Target lattice parameter a for Mo3Sb2 (R-3m): search over the pressure

This page records a search for the pressure that gives Mo3Sb2 (R-3m) a lattice parameter a of 5.7490 Å, within 0.0060 Å. All runs were made with r2SCAN in VASP 6.6.1. Only the settings 0, 3, 6 and 9 GPa can be used for the runs.

A starting run at 0 GPa yields 5.7943 Å. It is known that pressure usually shortens the lattice parameters. With the current value too high, the search was therefore moved to 3 GPa, which gave 5.7488 Å. With this, the target of 5.7490 Å is met within the tolerance, and the search is ended. By interpolation between runs, the exact value of 5.7490 Å corresponds to about 2.99 GPa.